**How to pick, from crystals of space group R3, a crystal with a chosen mean nearest-neighbour distance**

Our question: among 12 crystals of space group R3, which one has a mean nearest-neighbour distance of 2.129 Å, to within 0.010 Å? Each candidate is calculated separately with PBEsol in VASP.

Here is the mean atomic mass of each candidate, known before the search begins.

```json
[
  {"candidate": "ScAl2Ga5O12", "mean atomic mass (u)": 31.98},
  {"candidate": "BaSrScBiO6", "mean atomic mass (u)": 57.49},
  {"candidate": "ScFe2RuO6", "mean atomic mass (u)": 35.37},
  {"candidate": "ZrFe2PbO6", "mean atomic mass (u)": 50.61},
  {"candidate": "Ba2SrAl3Si3H3", "mean atomic mass (u)": 44.21},
  {"candidate": "YAl2Ga5O12", "mean atomic mass (u)": 34.17},
  {"candidate": "Ti2GaCuSe6", "mean atomic mass (u)": 70.28},
  {"candidate": "Cu2SiSnO6", "mean atomic mass (u)": 36.99},
  {"candidate": "KLiTaNbO6", "mean atomic mass (u)": 41.59},
  {"candidate": "LaAl2Ga5O12", "mean atomic mass (u)": 36.67},
  {"candidate": "Li2ZrWO6", "mean atomic mass (u)": 38.49},
  {"candidate": "Y2AlN3", "mean atomic mass (u)": 41.14}
]
```

When we look at earlier results for crystals of space group R3, a higher mean atomic mass tends to go with a larger mean nearest-neighbour distance. That gives us a sensible way to choose. We start with Y2AlN3. The calculation gives 2.037 Å. We are below the target, so we go to Ba2SrAl3Si3H3, whose mean atomic mass of 44.21 u is higher. This gives 2.131 Å. This crystal matches the target closely enough, and the search is complete.